### A chosen band gap for MgAl2O4 (spinel), reached by varying the share of Al replaced by Ga

At which share of Al replaced by Ga does the band gap of MgAl2O4 (spinel) reach 4.3 eV, within 0.1 eV? Calculations with r2SCAN in VASP should answer this. The available settings are 0, 25, 50, 75 and 100 %, and no others.

Run one is at 100 % and yields 4.1 eV. Too low on the first run, at the edge of the range. Only one direction is left to search. With 50 %, the result is 4.8 eV. A linear estimate from the last two points puts the target near 86 %. We run the closest available setting, 75 %, and get 4.3 eV. That matches 4.3 eV within the tolerance, so no more runs are needed.